This search addresses the biaxial strain in the (001) plane at which SiO2 (C2/c) attains a volume per atom of 11.05 Å³ (tolerance 0.04 Å³), using LAMMPS at the Vashishta level. Calculations were restricted to -4.5, -3, -1.5 and 0 %.

A value of 11.80 Å³ results from the initial calculation at 0 %. The current value was too high. Given that stretching a crystal usually gives it more volume, a run at −1.5 % was carried out, and 11.54 Å³ was found. A straight line through the last two runs reaches the target at about −4.3 %. The nearest available setting, −4.5 %, gives 11.03 Å³. The target of 11.05 Å³ is thus met within the tolerance, and no further runs were required.

The following table gives all runs described above, in the sequence in which they were carried out.

```
strain (%)  volume per atom (Å³)
0                          11.80
−1.5                       11.54
−4.5                       11.03
```